Search over share of Si replaced by Be for a target lattice parameter a in Si (Cmcm)

The aim is to find the share of Si replaced by Be at which the lattice parameter a of Si (Cmcm) reaches 3.7395 Å, within 0.0060 Å. This is determined by calculations with PBEsol in the unnamed plane-wave code. Of all conceivable settings, runs are possible only at 0, 1.67, 2.78 and 4.17 %.

An initial calculation at 1.67 % resulted in 3.7652 Å. Being above the target, this value calls for a second run to show which way to go. At 4.17 %, 3.7087 Å was obtained.

Joining the last two results by a straight line puts the target at roughly 2.8 %. At 2.78 %, the nearest available setting, the result was 3.7401 Å. This is within the tolerance of the target, and the search was ended after three runs.